To find which of 12 crystals of four elements has an electronic permittivity of 8.789 within 0.200, calculations with r2SCAN+D3(BJ)-ATM in the unnamed code were carried out candidate by candidate. Before the present calculations, all structures had been relaxed using r2SCAN.

Values of the band gap, obtained in earlier calculations, are available for all candidates and are listed below.

<table>
<tr><th>candidate</th><th>structure</th><th>band gap (eV)</th></tr>
<tr><td>Sc2AlInO6</td><td>R3</td><td>4.53</td></tr>
<tr><td>BaZnSO</td><td>Cmcm</td><td>2.69</td></tr>
<tr><td>Al2Ga3InP6</td><td>C2</td><td>1.88</td></tr>
<tr><td>BeAg2GeS4</td><td>I-4</td><td>1.96</td></tr>
<tr><td>SiGe4SnN8</td><td>Pm</td><td>2.41</td></tr>
<tr><td>Mg2SiGeO6</td><td>C2/m</td><td>4.57</td></tr>
<tr><td>Mg2TiGeO6</td><td>C2/m</td><td>2.68</td></tr>
<tr><td>AlGaIn2P4</td><td>Cm</td><td>1.66</td></tr>
<tr><td>Li2YSbTe4</td><td>P2/m</td><td>1.12</td></tr>
<tr><td>Ga2InAg3S6</td><td>C2/m</td><td>1.40</td></tr>
<tr><td>Ac2AsH2Br</td><td>P-3m1</td><td>1.86</td></tr>
<tr><td>MgZnSeS</td><td>Cc</td><td>2.92</td></tr>
</table>

Among crystals of four elements, a larger band gap has been found in earlier results to go mostly with a lower electronic permittivity, and the choice of candidates was guided accordingly.

1. First, Mg2TiGeO6 was calculated, yielding an electronic permittivity of 4.412.
2. Too low a result led to the choice of a crystal with a smaller band gap, namely Li2YSbTe4 (1.12 eV), which yielded 11.041.
3. A straight line through the last two results indicates a band gap near 1.65 eV. Among those left, AlGaIn2P4 (1.66 eV) is nearest and gave 8.966.

Since the result corresponds to the target of 8.789, this crystal was taken as the one sought.